The problem is to find the pressure at which the lattice parameter c of ZrVN2 (R-3m) reaches 14.62 Å, within 0.01 Å. Calculations with PET-OMat-S in UPET are used to answer it. Only the settings 0, 2, 4, 6 and 8 GPa may be used for runs. Intermediate values are not accessible.

The first run, at 4 GPa, gives 14.65 Å.

Because pressure usually shortens the lattice parameters, a result that is too high tells us on which side of the current setting to look. The next run uses 6 GPa and yields 14.62 Å. The value 14.62 Å, found at 6 GPa, satisfies the condition, and the search is complete after two runs.